Calculations with PBEsol in VASP determine the strain along [100] under uniaxial stress at which the volume per atom of Ni2Cu3 (C2/m) comes to 10.890 Å³, within 0.007 Å³. Settings other than -3, -2, -1 and 0 % are not available.

Starting at -3 % gives 10.745 Å³. The current value is too low. It is known that stretching a crystal usually gives it more volume, so the search moves to -1 % and obtains 10.839 Å³. A straight line through the last two runs reaches the target at about +0.1 %. The nearest available setting, 0 %, gives 10.889 Å³. The target 10.890 Å³ is met within the tolerance, which ends the search after three runs.